# Worked problem: a target minimum direct gap among crystals of space group R3

From 8 crystals of space group R3, find one with a minimum direct gap of 6.412 eV, to within 0.200 eV. Candidates are calculated singly with evGW@r2SCAN in VASP. All structures come from an earlier relaxation with r2SCAN, a different method.

The table gives the known mean atomic mass of the candidates:

```
candidate	mean atomic mass (u)
Li2TaNbO6	38.37
In6BSb7	110.86
TaNbAg2O6	58.56
AlIn6Sb7	112.02
Na2TaNbO6	41.58
Mg2GeSnO6	33.59
TaNbH2O6	37.19
Mg2GeSnS6	43.23
```

Guide for the choice: in earlier results for crystals of space group R3, the minimum direct gap is mostly smaller where the mean atomic mass is higher.

Starting with Na2TaNbO6, the result is 4.978 eV. To bring the value up, TaNbH2O6 is taken next, since its mean atomic mass is lower (37.19 u). The result is 4.573 eV. The result for TaNbH2O6 moved away from the target, against the rule of thumb, so mean atomic mass is not all that counts. The search continues. To bring the value up, Mg2GeSnO6 is taken next, since its mean atomic mass is lower (33.59 u). The result is 6.537 eV. Since this result meets the target within the tolerance, this crystal is the answer.